### Search among crystals that contain manganese for a crystal with a set Fermi velocity

Among 15 crystals that contain manganese, a crystal with a Fermi velocity of 1.4 ×10⁵ m/s, within 0.3 ×10⁵ m/s, is sought. Candidates are calculated one after the other with PBE in VASP.

The mean nearest-neighbour distance of each candidate, as known from earlier calculations, is listed in the following table.

| candidate | structure | mean nearest-neighbour distance (Å) |
|---|---|---|
| Mn2FeNi | P4/mmm | 2.47 |
| Mn2NiSi | F-43m | 2.45 |
| MnCo2Pt | Pmm2 | 2.51 |
| MnCrTe2 | P4/mmm | 2.87 |
| TaMnN2 | P-6m2 | 2.16 |
| MnFe2Co | P4/mmm | 2.45 |
| MnAlAu2 | Heusler | 2.77 |
| Mn2ZnCu | P4/mmm | 2.59 |
| Mn2CoNi | P4/mmm | 2.50 |
| MnAgSi | half-Heusler | 2.60 |
| MnCuS2 | R-3m | 2.49 |
| Mn2CoNi | Pmm2 | 2.43 |
| MnCoNiSn | F-43m | 2.62 |
| MnFe2Si | Heusler | 2.42 |
| MnAs | NiAs type | 2.53 |

The selection is guided by a trend seen in earlier results for crystals that contain manganese: where the mean nearest-neighbour distance is larger, the Fermi velocity is mostly higher as well.

A first calculation was made for Mn2CoNi (P4/mmm), giving 2.7 ×10⁵ m/s. That is too high, so the next candidate should have a smaller mean nearest-neighbour distance: MnFe2Si, with a mean nearest-neighbour distance of 2.42 Å. It gives 1.3 ×10⁵ m/s. With this result, the crystal sought is identified, and the search is stopped.